I search for the biaxial strain in the (010) plane that brings the minimum direct gap of BN (Fmm2) to 3.946 eV ± 0.010 eV, calculating with GFN1-xTB in tblite. Available settings: -3.6, -2.4, -1.2 and 0 %. Calculations at other settings are not possible.

My first run is at 0 %. It gives 3.854 eV. My first run used the setting at one end of the range, and its result came out too low. That leaves only settings on one side, so I ran −2.4 % next, which gives 4.045 eV. Drawing a straight line through the last two results puts the target near −1.2 %. At −1.2 %, the nearest setting, I obtain 3.948 eV. It matches the target of 3.946 eV within the tolerance. Search complete.